Calculations with MACE-MPA-0 in MACE are carried out on 13 crystals that contain zinc, one at a time, to find one with a Debye temperature of 303.43 K, within 10.00 K.

For all candidates, the mean nearest-neighbour distance has already been calculated. The values are collected below.

```
candidate             mean nearest-neighbour distance (Å)
ScZn4AlO7 (P6_3/mmc)                                1.979
Zn2GaNi3 (P4/mmm)                                   2.508
Zn2In2O5 (P6_3/mmc)                                 2.045
Zn4TeSe3 (P-43m)                                    2.528
ZnFeCo2 (P4/mmm)                                    2.469
Zn2SiGeN4 (Pc)                                      1.866
ZnPt5Si (P4/mmm)                                    2.547
MgZnCdTeSe2 (Cmc2_1)                                2.597
Zn2Cd2HgS5 (R3m)                                    2.456
Zn3Ag3GeSn (Pm)                                     2.778
ZnFe3N (Pm-3m)                                      2.042
Ca2Zn3O5 (R3m)                                      2.050
ZnAg2SnS4 (Aem2)                                    2.415
```

The selection of candidates is guided by earlier results for crystals that contain zinc, in which a larger mean nearest-neighbour distance mostly goes with a lower Debye temperature.

The search begins with Zn4TeSe3. Its Debye temperature is calculated to be 243.18 K. Being below the target, this result points to a crystal with a smaller mean nearest-neighbour distance. ZnAg2SnS4, whose mean nearest-neighbour distance is 2.415 Å, gives 205.84 K. The result for ZnAg2SnS4 moved away from the target, contrary to the rule of thumb, which shows that the mean nearest-neighbour distance is not the only factor. The search continues. Since the result falls short of the target, the next candidate should have a smaller mean nearest-neighbour distance. Ca2Zn3O5, at 2.050 Å, is selected and yields 301.20 K. With this result the search is complete after three runs. The crystal matches 303.43 K within the tolerance.